Target: maximum zone-centre phonon frequency without LO shift of 545.80 cm⁻¹, within 10.00 cm⁻¹, among 8 crystals of space group I4_1md. Method PET-OMAD-S, program UPET, one candidate per run.

The bulk modulus of each candidate, taken from earlier calculations, is listed below.

<table>
<tr><th>candidate</th><th>bulk modulus (GPa)</th></tr>
<tr><td>NbN</td><td>294.15</td></tr>
<tr><td>WP</td><td>247.06</td></tr>
<tr><td>MoAs</td><td>189.39</td></tr>
<tr><td>LaAlGe</td><td>73.31</td></tr>
<tr><td>NbAs</td><td>155.24</td></tr>
<tr><td>TiAlGa</td><td>101.17</td></tr>
<tr><td>TaN</td><td>310.23</td></tr>
<tr><td>MoP</td><td>220.29</td></tr>
</table>

Previous results show that, for crystals of space group I4_1md, the bulk moduli and maximum zone-centre phonon frequencies without LO shift mostly rise together: a higher bulk modulus goes with a higher maximum zone-centre phonon frequency without LO shift. The choice was made accordingly. The search begins with LaAlGe, which gives 344.24 cm⁻¹. This is too low, so a crystal with a higher bulk modulus is taken next: MoP, with 220.29 GPa. It gives 409.13 cm⁻¹. Since the result is too low, TaN follows, its bulk modulus being higher at 310.23 GPa. It gives 545.11 cm⁻¹. The crystal sought is therefore this one. No further candidates were examined.